# Ta3SeI7 (P6_3mc): pressure required for a given volume per atom

For Ta3SeI7 (P6_3mc), the pressure giving a volume per atom of 27.3 Å³, to within 0.2 Å³, was sought through a series of calculations with PBE+D3(BJ) in GPAW 26.7.0. At no setting other than 0, 2, 4 and 8 GPa was a run possible.

Starting at 0 GPa, the calculation returned 30.1 Å³. The result up to this point was too high. Because pressure lowers the volume per atom, the setting was changed to 4 GPa. This gave 27.4 Å³. The result lay within the tolerance around the target of 27.3 Å³, so no further run was made.